At which share of Cl replaced by Br does the formation energy of Rb2TeCl6 (Fm-3m) reach -1.3671 eV/atom, within 0.0070 eV/atom? LDA calculations in the unnamed plane-wave code answer this. No setting other than 0, 16.7, 50, 83.3 and 100 % can be run.

At 100 %, the first run yields -1.3431 eV/atom. Starting from an end of the range gave a value that was too high. All remaining settings lie on one side, and 83.3 % is next. The result is -1.3642 eV/atom. This matches the target within the tolerance. The search ends here, after two runs.